# Pressure needed for a chosen lattice parameter a in Zr2HfO6 (I4/mmm)

At which pressure does the lattice parameter a of Zr2HfO6 (I4/mmm) reach 3.568 Å, within 0.001 Å? Calculations with PBEsol in Quantum ESPRESSO are used to find out. The available settings are limited to 0, 1.5, 3, 4.5 and 6 GPa.

At 0 GPa, the first result is 3.575 Å. The current value is too high. It is known that pressure usually shortens the lattice parameters, so 1.5 GPa is the sensible next setting. It gives 3.568 Å. That falls within tolerance, which finishes the search in two runs.